Determination of the share of Br replaced by Cl at which Cd3Br4F2 (I4/mmm) attains a prescribed density

For Cd3Br4F2 (I4/mmm), the share of Br replaced by Cl is sought at which the density equals 4.18 g/cm³ within a tolerance of 0.04 g/cm³. The calculations are done with optB88-vdW in CP2K. The settings for which runs can be made are limited to 0, 25, 50, 75 and 100 %. Values between or beyond these cannot be calculated.

The search begins at 25 %, where the result is 4.00 g/cm³. The value is too low, and with only one run the direction is undetermined. The second run, at 75 %, gives 3.63 g/cm³. Taking the last two runs and assuming a straight line, the target is expected near 1 %. The nearest possible setting is 0 %, and it gives 4.16 g/cm³. This result is acceptable within the tolerance, which ends the search.